For GaP (zinc blende) I look for the biaxial strain in the (001) plane that brings the band gap to 1.34 eV within 0.03 eV. The runs are PBEsol calculations done in SIESTA 5.4.2. I can only run calculations at the following settings: 0, +1.2, +2.4 and +3.6 %.

At 0 % the result is 1.54 eV.

I began at an extreme setting, and the value came out too high. That leaves the settings on a single side, and of these I take +1.2 % next. The result is 1.35 eV.

With this value inside the tolerance, the search is complete after two runs.